The thickness of a hydrogen-capped film with (10-10) faces that brings the band gap of SiGe (R-3m) to 1.42 eV ± 0.04 eV is sought, using PBEsol in SIESTA 5.4.2. Structural relaxation was done separately, with PBE, before these runs. Only the following settings are available for runs: 3.4, 4.6, 5.7 and 6.9 Å.

Run 1 is at 5.7 Å: 1.58 eV. This is too high, and one run does not show which direction lowers it. A second run at 6.9 Å gives 1.42 eV. This is close enough to 1.42 eV. The search is complete.